Our search covers 15 films that contain arsenic. The target is an ionisation energy of 5.378 eV with a tolerance of 0.050 eV. Each step is one calculation with PBEsol in SIESTA 5.4.2. A different method, r2SCAN, was used to relax the structures first. The band gap of each candidate has been calculated before. These results are collected below.

| candidate | crystal structure | film | band gap (eV) |
|---|---|---|---|
| LuZnCuAs2(11-20) | P3m1 | 6.0 Å | 0.305 |
| AlGa2As2P(010) | Cm | 7.9 Å | 1.147 |
| GaInAsN(11-20) | P3m1 | 3.7 Å | 1.915 |
| AlGa2As3(010) | Cmc2_1 | 3.5 Å | 2.172 |
| Al3AsPN(010) | Imm2 | 3.7 Å | 1.307 |
| GaIn4As5(11-20) | R3m | 6.4 Å | 0.497 |
| AlAs(110) | zinc blende | 10.0 Å | 0.800 |
| Al3GaBiAs3(11-20) | R3m | 10.3 Å | 0.385 |
| Al5As3P2(100) | I-4m2 | 5.9 Å | 0.290 |
| In3AsPN(11-20) | P3m1 | 6.0 Å | 0.456 |
| AlGaInAs3(11-20) | P3m1 | 4.2 Å | 1.822 |
| KAsF6(11-20) | R-3 | 7.4 Å | 5.476 |
| Tl3AsSe3(11-20) | R3m | 4.9 Å | 1.840 |
| Cs4CdAsP(11-20) | R3m | 15.5 Å | 0.495 |
| Ga4BSb2As3(11-20) | R3m | 8.0 Å | 0.619 |

We can make use of earlier results for films that contain arsenic. In those, the band gap and the ionisation energy mostly rise together, so a larger band gap points to a higher ionisation energy.

We begin with GaIn4As5(11-20). Its ionisation energy comes out as 4.959 eV. That is too low, so next we pick a crystal with a larger band gap: AlAs(110), at 0.800 eV. It gives 5.279 eV. We are below the target, so the next crystal should have a larger band gap. AlGa2As2P(010) fits, with 1.147 eV, and gives 5.198 eV. With AlGa2As2P(010) we moved away from the target, not toward it. The band gap is a guide, not a rule, so the search continues. We are below the target, so the next crystal should have a larger band gap. Al3AsPN(010) fits, with 1.307 eV, and gives 4.889 eV. The result for Al3AsPN(010) moved away from the target, against the rule of thumb. So the band gap is not all that matters. The search goes on. We are below the target, so the next crystal should have a larger band gap. AlGaInAs3(11-20) fits, with 1.822 eV, and gives 5.356 eV. The result lies within the tolerance, so we have found the crystal we wanted after five runs.